**Screening crystals of space group Cm that contain iridium for a specified formation energy**

We look among 11 crystals of space group Cm that contain iridium for one whose formation energy equals -0.22 eV/atom to within 0.05 eV/atom. Each candidate in turn receives a PBE calculation in VASP 6.6.1.

The starting point is the mean nearest-neighbour distance of each candidate, which earlier calculations supply as follows.

| candidate | mean nearest-neighbour distance (Å) |
|---|---|
| CoNi2Pt4IrSi8 | 2.3710 |
| Al5Ni2Cu2Ir | 2.4563 |
| IrRuW2O10 | 1.8967 |
| Ca2Ir2SO5 | 2.1417 |
| Ta2AlCo8Ir | 2.5316 |
| CoNi2IrSi8 | 2.3385 |
| Ir3TeSe5 | 2.5146 |
| TiTa2Co8Ir | 2.5445 |
| NiIr2RuSi8 | 2.3996 |
| ZrTa2Co8Ir | 2.5629 |
| Ni2PdPtIr4Si8 | 2.3933 |

For crystals of space group Cm that contain iridium, previous results indicate that mean nearest-neighbour distance and formation energy mostly rise together, so that a larger mean nearest-neighbour distance points to a higher formation energy. This serves as a guide in the search.

We take IrRuW2O10 first and obtain a formation energy of -1.49 eV/atom. We are below the target and move to Al5Ni2Cu2Ir, whose mean nearest-neighbour distance of 2.4563 Å is larger. This gives -0.49 eV/atom. Too low a value calls for a larger mean nearest-neighbour distance. With 2.5629 Å, ZrTa2Co8Ir fits, and its calculation yields -0.26 eV/atom. With this crystal the search reaches its goal. It takes three runs in all.